The aim of this series of runs is to find the share of C replaced by F at which the density of states near the Fermi level of HfC (rock salt) reaches 0.176 states/eV per atom, within 0.004 states/eV per atom. Each run is a PBEsol calculation in the unnamed plane-wave code. Calculations in this data set can be run only at 0, 3.7, 6.25 and 12.5 %, and no intermediate settings are available.

A first calculation at 6.25 % returns 0.197 states/eV per atom. This is too high, and a single run does not show which way to move, so a second run is made at 3.7 %, which gives 0.174 states/eV per atom. As this lies within the tolerance of the target, the search ended at this point.